In this example we have 13 crystals that contain gallium and want to find one whose Debye temperature is 184 K, within 20 K. The Debye temperature is calculated for one candidate at a time, using SevenNet-l3i5 in SevenNet 0.13.0.

For each candidate we also know the mean nearest-neighbour distance from previous calculations. These values are collected in the following table.

| candidate | structure | mean nearest-neighbour distance (Å) |
|---|---|---|
| Ga2InBiO6 | P-3m1 | 2.034 |
| Ga2CuAuSe4 | I-4 | 2.468 |
| ScGaSiGeO7 | P1 | 1.762 |
| GaInAs2 | P3m1 | 2.557 |
| AlGaIn6N8 | Cm | 2.039 |
| Al2GaCd3Bi3Te3 | Cm | 2.775 |
| AlGaIn2Sb4 | P-4m2 | 2.746 |
| Ga2O3 | R-3c | 1.951 |
| GaCuSeS | Cc | 2.339 |
| AlGa5N6 | Cm | 1.945 |
| LuGa2InO6 | Cm | 1.961 |
| ScGaCuO4 | R3m | 1.989 |
| Lu6AlGaO12 | R-3 | 2.050 |

We can let earlier results guide the search. Among crystals that contain gallium, those with a larger mean nearest-neighbour distance have mostly shown a lower Debye temperature. To get started, we calculate ScGaCuO4 and obtain 443 K. The result is too high. Following our rule, we turn to GaInAs2, which has a larger mean nearest-neighbour distance of 2.557 Å, and obtain 242 K. Estimate by straight line: mean nearest-neighbour distance ≈ 2.721 Å. Next AlGaIn2Sb4 (2.746 Å): 177 K. So this is the crystal we were looking for, with a result close enough to 184 K. The search took three runs.